## Finding the pressure that gives ZrTiPb2O6 (Pmm2) a chosen minimum direct gap

In this search, the setting that changes is the pressure, and the goal is a minimum direct gap of 3.473 eV for ZrTiPb2O6 (Pmm2), within 0.005 eV. All runs use HSEsol in VASP. The atomic positions and cell shapes come from an earlier relaxation with r2SCAN, a different method from the one used for the values themselves. It helps to keep in mind that the calculations cover just 0, 5, 10 and 15 GPa, and nothing beyond these settings.

At 0 GPa, the starting point, the result is 3.566 eV. The first run already used a setting at one end of the available range, and its result came out too high. That leaves only settings on one side to try, so the next run uses 5 GPa. It gives 3.533 eV. A linear estimate from the last two runs puts the target near 14.1 GPa. The nearest setting we can use is 15 GPa, and it yields 3.473 eV. This is close enough to the target of 3.473 eV, so the search stops after three runs.

Taken together, the runs described above look like this, listed in the order they were performed.

| pressure (GPa) | minimum direct gap (eV) |
|---|---|
| 0 | 3.566 |
| 5 | 3.533 |
| 15 | 3.473 |